This search concerns 12 crystals of three elements, of which one with an elastic constant C44 within 4.00 GPa of 159.80 GPa is to be found. Each candidate is evaluated separately in UPET 0.3.1 with PET-OMat-S.

The table below lists the volume per atom of the candidates, as determined in earlier calculations.

```
candidate   structure  volume per atom (Å³)
Ti2AlRu       Heusler                15.411
ThIn4C4          I4/m                16.644
Zr2NiPd        P4/mmm                17.568
MgCo6Sn6       P6/mmm                16.256
NbAl10W          P312                15.834
PtSnS4          P-4m2                22.792
Co3NiRu           R3m                11.623
MgAuPd2      P4_2/mmc                16.322
TiTaN2          P-3m1                10.482
Pd3Ru2Si10     I4/mmm                15.810
TiTaSi         P3_212                16.038
Ge2Sn3Pb         P3m1                33.610
```

In earlier results for crystals of three elements, the volume per atom and the elastic constant C44 mostly move in opposite directions: a larger volume per atom goes with a lower elastic constant C44. This trend is used in selecting the next candidate. Starting with MgCo6Sn6, a value of 30.01 GPa was obtained. As the last result is too low, TiTaN2, with a smaller volume per atom (10.482 Å³), was calculated next and gave 157.92 GPa. The result lies within the tolerance, and the crystal is taken as the one that was looked for.